We wish to know the biaxial strain in the (010) plane at which the volume per atom of Si2GeO6 (C222) comes to 15.109 Å³, give or take 0.020 Å³. Calculations with SevenNet-l3i5, carried out in SevenNet 0.13.0, will settle the question. It should be borne in mind that the computations are limited to 0, +1, +2 and +3 %.

We begin at 0 % and obtain 14.876 Å³. As the current value is too low and stretching a crystal usually gives it more volume, the search moves to +2 %. This gives 15.109 Å³. That result is close enough to the target of 15.109 Å³, and the search ends after two runs.